Which of 11 crystals of space group Fd-3m has an elastic constant C11 of 57 GPa, within 10 GPa? We calculate the elastic constant C11 with r2SCAN in the unnamed code, one candidate at a time.

The starting point is the mean nearest-neighbour distance of each candidate, which earlier calculations supply as follows.

```json
[
  {"candidate": "Ti2C", "mean nearest-neighbour distance (Å)": 2.102},
  {"candidate": "SnS2", "mean nearest-neighbour distance (Å)": 2.578},
  {"candidate": "Ge3Sb4", "mean nearest-neighbour distance (Å)": 2.718},
  {"candidate": "TaAgO3", "mean nearest-neighbour distance (Å)": 2.107},
  {"candidate": "AgPO3", "mean nearest-neighbour distance (Å)": 1.853},
  {"candidate": "Ge3N4", "mean nearest-neighbour distance (Å)": 1.921},
  {"candidate": "LiGa", "mean nearest-neighbour distance (Å)": 2.672},
  {"candidate": "Pd", "mean nearest-neighbour distance (Å)": 2.706},
  {"candidate": "VAgO3", "mean nearest-neighbour distance (Å)": 1.990},
  {"candidate": "AgSbO3", "mean nearest-neighbour distance (Å)": 2.091},
  {"candidate": "SnSe2", "mean nearest-neighbour distance (Å)": 2.721}
]
```

The choice of the next candidate follows a trend seen in earlier results for crystals of space group Fd-3m: a larger mean nearest-neighbour distance mostly comes with a lower elastic constant C11.

The first candidate is Ti2C, and its elastic constant C11 comes out as 205 GPa. Since the result exceeds the target, the next candidate has a larger mean nearest-neighbour distance. We take SnS2 (2.578 Å) and find 72 GPa. A linear estimate from the last two results places the target near a mean nearest-neighbour distance of 2.632 Å. We take LiGa, the closest of those left at 2.672 Å, and obtain 81 GPa. Against the rule of thumb, the result for LiGa moves away from the target. The mean nearest-neighbour distance is thus only part of the picture, and we go on. We are above the target and move to SnSe2, whose mean nearest-neighbour distance of 2.721 Å is larger. This gives 59 GPa. The crystal therefore satisfies the condition, and the search stops here.